## Biaxial strain in the (001) plane and the band gap of Zn8Te3Se3S2 (Pm)

The target was a band gap of 0.36 eV, within 0.02 eV, for Zn8Te3Se3S2 (Pm), to be reached by choosing the biaxial strain in the (001) plane. The calculations were done with PBE in Quantum ESPRESSO. The calculations could be set up only at the following settings: -4.5, -3, -1.5 and 0 %.

The first run, at 0 %, gave 0.48 eV.
Because the first run had already used an extreme setting and its value was too high, the search could only move in one direction. The next run used -1.5 %, which gave 0.42 eV.
A straight line through the last two runs reached the target at about -3.0 %. The nearest available setting was -3 %, which gave 0.32 eV.
The search ended without a match. Settings -3 % and -1.5 % are neighbours, and their results bracketed 0.36 eV, yet both fell outside the tolerance. -3 % came closest at 0.32 eV, and linear interpolation placed the target near -2.4 %.